Calculations with r2SCAN, performed in VASP, are used to determine the strain along [100] under uniaxial stress at which KLaSn2O6 (P4/mmm) attains a uniaxial stress of 2.8 GPa, within 0.6 GPa. Calculations can be carried out only at the following settings: -2.4, -1.2, +1.2 and +2.4 %.

The search begins at +2.4 %, where the result is 5.8 GPa. At this stage the result was too high. It is known that more stretching needs more tensile stress. Accordingly, the search moved to -1.2 %, where the calculated value was -3.4 GPa. Drawing a straight line through the two latest results gives about +1.2 % for the target. The run is made at +1.2 %, the nearest available setting, and yields 3.1 GPa. This meets the target: at +1.2 % the value is 3.1 GPa, after three runs.